The volume per atom of 12 crystals that contain barium is calculated one candidate at a time, with PET-MAD-S 1.6 in UPET, until one reaches 20.6 Å³ within 0.9 Å³.

The mean atomic mass of each candidate is already known:

| candidate | structure | mean atomic mass (u) |
|---|---|---|
| BaSn2AsP | P4mm | 96.1 |
| Ba4Ti5PbO15 | P4/mmm | 49.4 |
| BaSrLi2H6 | P4/mmm | 24.5 |
| BaSrCdAs2 | P3m1 | 97.4 |
| BaAg2SnSe4 | I222 | 98.5 |
| BaCaZrHfO6 | F-43m | 54.3 |
| BaMg2 | P6_3/mmc | 62.0 |
| BaLi4N2 | I4_1/amd | 27.6 |
| BaBiO3 | R-3 | 78.9 |
| BaIr2B2 | I4/mmm | 108.7 |
| BaCaGa2Bi2 | P2/m | 122.5 |
| Ba2ZrTiO6 | Fm-3m | 51.0 |

Within crystals that contain barium, earlier results show mean atomic mass and volume per atom mostly rising together, a higher mean atomic mass with a larger volume per atom. This guides the search.

The first candidate is Ba4Ti5PbO15, with a volume per atom of 12.6 Å³. The value falls short of the target, so the next candidate has a higher mean atomic mass. BaBiO3, at 78.9 u, gives 16.5 Å³. Following a linear estimate, the target should lie at a mean atomic mass of about 109.9 u. No remaining crystal is closer to this than BaIr2B2, at 108.7 u. Its result is 17.8 Å³. The value lies below the target, so BaCaGa2Bi2 is chosen for its higher mean atomic mass, 122.5 u. It yields 31.4 Å³. No candidate was found for the target of 20.6 Å³. The expected mean atomic mass lies between 108.7 u and 122.5 u, as set by the results and the search rule, and no untried candidate has a value there. BaIr2B2 came closest, with 17.8 Å³.